Here we look for the biaxial strain in the (001) plane at which the volume per atom of Hf2NiCu (Amm2) equals 15.912 Å³, within 0.020 Å³, based on PBEsol calculations in Quantum ESPRESSO. Runs are available only at the following settings: -1, -0.5, 0, +0.5 and +1 %.

At 0 %, the starting point, the result is 16.085 Å³.

So far the result is too high. It is known that stretching a crystal usually gives it more volume, which points the search toward −1 %. That run gives 15.924 Å³. That is within the tolerance, so the search ends here.